At which share of Al replaced by Pb does the lattice parameter c of Al4As3P (Pmm2) reach 5.73 Å, within 0.01 Å? We answer this with MACE-MPA-0 calculations in MACE 0.3.16. Keep in mind that runs can be done at 0, 6.25, 12.5 and 25 % and nowhere in between.

Start with 12.5 %: the result is 5.75 Å. The value is too high. With only one run we cannot yet tell which direction lowers it, so a second run follows at 0 %: 5.67 Å. Since the target falls between the runs at 0 % and 12.5 %, the next run is at 6.25 %, in between: 5.70 Å. The target of 5.73 Å lies between the results for 6.25 % and 12.5 %, yet both miss the tolerance. We therefore report 12.5 %, the closer one, with 5.75 Å. Drawing a line between the two results, we would reach the target near 10.0 %.